The question is at which strain along [001] under uniaxial stress the mean nearest-neighbour distance of SnS (Cmcm) reaches 2.6057 Å, within 0.0005 Å. I approached it with rev-vdW-DF2 calculations in VASP 6.6.1. It should be said that the calculations are restricted to -2.4, -1.2, 0, +1.2 and +2.4 %.

At 0 %, the calculation gives 2.6038 Å. Too low, but with only one run the direction is unknown. A run at -2.4 % gave 2.6081 Å. A straight line through the last two runs reaches the target at about -1.1 %. The nearest available setting is -1.2 %, which gave 2.6060 Å. The result is within the tolerance, which ends the search after three runs.

The full set of runs, in the order in which they were carried out, is given below.

\begin{tabular}{lr}
\hline
strain (\%) & mean nearest-neighbour distance (Å) \\
\hline
0 & 2.6038 \\
-2.4 & 2.6081 \\
-1.2 & 2.6060 \\
\hline
\end{tabular}